At which pressure does the maximum atomic spin moment of HfTa2VO8 (C222) come to 2.442 μB, within 0.007 μB? Calculations with HSE06, performed in VASP, are used to answer this. Prior to these calculations, all structures were relaxed with r2SCAN. Only the following settings can be evaluated: 0, 3, 6, 9 and 12 GPa.

An initial run is made at 9 GPa and gives 2.465 μB. This is above the target. As a single run does not show in which direction to move, a second run is made at 6 GPa. It gives 2.490 μB. A linear estimate from the last two runs places the target near 11.8 GPa. The run is therefore made at 12 GPa, the closest available setting, and gives 2.439 μB. The result is close enough to the target, and the search stops after three runs.